The ionisation energy of C (diamond) is to be brought to 4.1 eV, within 0.1 eV, by a suitable choice of thickness of a hydrogen-capped film with (111) faces. The calculations use PBE+D3(BJ) in SIESTA 5.4.2. The crystal structures had been relaxed with r2SCAN before these calculations. Calculations can be run only at the settings 4.1, 10.3, 16.5 and 22.6 Å, so the answer has to be taken from among these values.

The first run, at 16.5 Å, gives 3.5 eV.
The value is too low, but one run alone does not show the direction. A run at 10.3 Å follows and gives 3.6 eV.
The value moved toward the target without reaching it. Going further, to 4.1 Å, gives 4.1 eV.
This is within the tolerance of the target, so the search ends after three runs.